The question for TiSi2 (Fddd) is at which biaxial strain in the plane normal to [001] its shortest interatomic distance reaches 2.528 Å, within 0.001 Å. We are answering it with PBE calculations in the unnamed plane-wave code. We can carry out the calculations at -2.91, -0.52, 0 and +0.9 %, and at no other settings.

We started at −0.52 % and got 2.533 Å. So far the result is too high. Since stretching a crystal usually moves its atoms apart, we moved to −2.91 % next, and that gave 2.527 Å. We are now within the tolerance of the target, so no further runs are needed. In total the search took two runs. By interpolation between the runs, exactly 2.528 Å lies at about −2.512 %.